Runs at different values of the biaxial strain in the (0001) plane were performed with MACE-MPA-0+D3(BJ) in MACE in order to bring the maximum zone-centre phonon frequency without LO shift of MoSeS (R3m) to 434 cm⁻¹, within 1 cm⁻¹. Only the settings -3, -2, -1 and 0 % could be sampled in the runs.

The initial run is performed at −2 % and gives 441 cm⁻¹.

As the value is too high and one run gives no indication of the direction to take, the calculation is repeated at −3 %, yielding 445 cm⁻¹.

Assuming a linear dependence between the last two points, the target would be reached at about −0.2 %. At 0 %, the nearest setting available, 432 cm⁻¹ is obtained.

The target lies between the results at −2 % and 0 %, so the next calculation is carried out at −1 %, giving 437 cm⁻¹.

Neither −1 % nor 0 % gives a result within the tolerance of the target, although these neighbouring settings bracket 434 cm⁻¹. The closest result is that of 0 %, 432 cm⁻¹. By linear interpolation, the target would be reached at about −0.4 %.